### Tuning the ionisation energy of InAs (wurtzite) by thickness of a film with (10-10) faces

Goal: an ionisation energy of 5.14 eV (within 0.01 eV) for InAs (wurtzite), reached by changing the thickness of a film with (10-10) faces. Calculations were done with r2SCAN in GPAW. Runs were only possible at 3.7, 7.4, 11.2 and 14.9 Å.

Starting at 11.2 Å, we obtained 5.10 eV.

Because the value was too low and one run gave no direction, we made a second run at 7.4 Å. It came out at 5.14 eV. That result met the target of 5.14 eV, and no further runs were made.